## Crystals that contain yttrium: locating a crystal by its effective hole mass

Which of these 10 crystals that contain yttrium reaches an effective hole mass of 2.471 mₑ, to within 0.070 mₑ? Candidates were calculated one by one, PBEsol in VASP. The band gap of each candidate is known from earlier calculations:

```
candidate         band gap (eV)
YTaO4 (P2/c)               3.97
YGaIn4N6 (P3)              0.72
YAlGa2N4 (I-4m2)           0.47
Y7GaN8 (P-6m2)             0.96
Y5AlN6 (P31m)              1.59
Y2Ti2O7 (C2/m)             3.87
LuYAl2O6 (Fm-3m)           2.93
Y2Si2O7 (C2/m)             4.82
Gd3YSc4O12 (Pm)            3.35
YBiSeO2 (Cmcm)             1.43
```

Earlier results for crystals that contain yttrium show that those with a larger band gap mostly have a larger effective hole mass. That guides the choice here.

YGaIn4N6 first: 2.144 mₑ. Below target, so the next candidate has a larger band gap: YBiSeO2 at 1.43 eV. It gives 0.572 mₑ. The rule of thumb fails for YBiSeO2: its result is further from the target, so band gap is not all that counts. Since the value is too low, a larger band gap is needed. Y2Si2O7, with 4.82 eV, gives 2.507 mₑ. That is close enough to 2.471 mₑ to be within the tolerance, so this crystal is the one sought.